Candidates for a target band gap among crystals of space group Pmm2 that contain sulfur

The task is to find which of 12 crystals of space group Pmm2 that contain sulfur has a band gap of 1.849 eV, within 0.090 eV. Single-candidate runs with GLLB-SC in GPAW 26.7.0 are used. The calculations used structures previously relaxed with r2SCAN.

The following table gives the mean atomic mass, known beforehand, for every candidate.

```
candidate     mean atomic mass (u)
Zn2Cd2TeSe2S                  84.1
Zn4SeS3                       54.6
Zn4TeSe2S                     72.4
BeCdSeS                       58.1
Pb8Se5S3                     134.3
HgPbSeS                      129.7
MgZn5S6                       45.3
CdPbSeS                      107.7
Mg2ZnHgTe3S                   91.2
MgCdSeS                       61.9
Cd4TeSe2S                     95.9
Zn3CdTeSe2S                   78.3
```

Earlier results for crystals of space group Pmm2 that contain sulfur show that those with a higher mean atomic mass mostly have a smaller band gap. This guides the choice of candidates. First, HgPbSeS is calculated, giving 0.958 eV. Below target, so the next choice is CdPbSeS, with a lower mean atomic mass of 107.7 u. It yields 1.876 eV. With a deviation from 1.849 eV inside the tolerance, this crystal is the one sought.